Finding the biaxial strain in its plane that gives GaInSe2 (single layer) a chosen film height

For GaInSe2 (single layer), a film height of 5.063 Å is targeted, with a tolerance of 0.004 Å. The biaxial strain in its plane is varied, and each setting is calculated with PBEsol in GPAW 26.7.0. The available runs cover the settings 0, +0.75, +1.5 and +2.25 %. No other setting can be run.

The initial setting is 0 %. It gives 5.095 Å. The first run was made at an extreme setting. Its result was too high. This left only the settings on one side as candidates. The next choice was +0.75 %, which gave 5.066 Å. The result meets the target of 5.063 Å within the tolerance. No further run is needed, and the search ends after two runs.